## Dependence of the band gap of Zr3Ge3N8 (R3) on biaxial strain in the (0001) plane

This search determines the biaxial strain in the (0001) plane that brings the band gap of Zr3Ge3N8 (R3) to 1.95 eV (tolerance 0.02 eV). Each run is an LDA calculation in Quantum ESPRESSO 7.5. The geometries come from a prior relaxation with r2SCAN. Runs are available only at -2, -1, 0, +1 and +2 %.

A first calculation at 0 % yields 2.15 eV.
Too high, but one run gives no direction. A second run at -1 % yields 2.23 eV.
The last two results, joined by a straight line, point to about +2.5 %. We run the nearest available setting, +2 %, and obtain 1.96 eV.
This meets the target of 1.95 eV within the allowed deviation. No further runs are needed.